# Matching a prescribed elastic constant C11 within a set of crystals that contain lead

Using the chgnet package with CHGNet 0.3.0, elastic constant C11 is calculated candidate by candidate to find which of 11 crystals that contain lead reaches 184.67 GPa within 8.00 GPa. Earlier calculations give the volume per atom of each candidate, as listed below.

```
candidate                  volume per atom (Å³)
VPbNO2 (P4/mmm)                          11.967
Sr3PbO (Pm-3m)                           28.423
PbS (rock salt)                          27.155
LiPb (CsCl type)                         22.553
WSi3Pb3O12 (R3)                          17.147
ZrFe2PbO6 (R3)                           12.614
PbZrO3 (cubic perovskite)                14.934
SnPbO3 (cubic perovskite)                14.054
WSn3Pb3O12 (R3)                          14.397
Ti3WPb3O12 (R3)                          18.381
TiRu2PbO6 (R3)                           12.090
```

Earlier results for crystals that contain lead indicate that those with a larger volume per atom mostly have a lower elastic constant C11, which is used to guide the search.

The first candidate, LiPb, gives an elastic constant C11 of 33.10 GPa. Since the value is too low, ZrFe2PbO6 is tried next, having a smaller volume per atom of 12.614 Å³. It yields 184.70 GPa. This crystal is the one sought, and the search ends after two runs.